# Searching among crystals that contain gallium for a given band gap

In this exercise we look among 12 crystals that contain gallium for one with a band gap of 4.693 eV, within 0.100 eV. The band gap is calculated for one candidate at a time with PBEsol+D3(BJ) in SIESTA.

The table below lists the mean nearest-neighbour distance of every candidate, taken from earlier calculations.

| candidate | mean nearest-neighbour distance (Å) |
|---|---|
| GaIn4Sb2P3 (Cm) | 2.52 |
| AlGa3Sb4 (Cm) | 2.64 |
| GaSb (zinc blende) | 2.63 |
| Ga2InSb3 (Imm2) | 2.66 |
| AlGa6As5N2 (Cm) | 2.19 |
| GaInH6N2F6 (Cm) | 1.48 |
| Al4GaAs3P2 (I-4m2) | 2.41 |
| Al2GaN3 (I-4m2) | 1.90 |
| GaInAsP (Pmm2) | 2.44 |
| GaAl3As4 (P-43m) | 2.45 |
| GaAgHg2Te4 (I-42m) | 2.68 |
| GaInP2 (P3m1) | 2.40 |

Earlier results for crystals that contain gallium show that those with a larger mean nearest-neighbour distance mostly have a smaller band gap, and we use this to guide the choice of candidates.

As a first candidate we take Ga2InSb3, which gives 0.000 eV. Because the value is below the target, we look for a smaller mean nearest-neighbour distance and take GaInH6N2F6 (1.48 Å). Its result is 4.709 eV. With this result the search is over, because this crystal is the one being sought.